## Strain along [010] under uniaxial stress as a handle on the volume per atom of ZrTi6C2N5 (Cm)

Here's a search for the strain along [010] under uniaxial stress at which ZrTi6C2N5 (Cm) has a volume per atom of 9.835 Å³ (tolerance 0.009 Å³). All runs are PBEsol, done in VASP 6.6.1. Keep in mind that runs are only possible at -3, -2, -1 and 0 %, so the answer has to be one of those settings.

First run: -2 %, giving 9.771 Å³. As the value is too low and stretching a crystal usually gives it more volume, the search shifts to 0 %. That run gave 9.898 Å³.

The linear estimate from the last two runs is about -1.0 %. I used the nearest available setting, -1 %, and got 9.835 Å³. That sits within the tolerance of the target, so no further runs are needed. Total: three runs.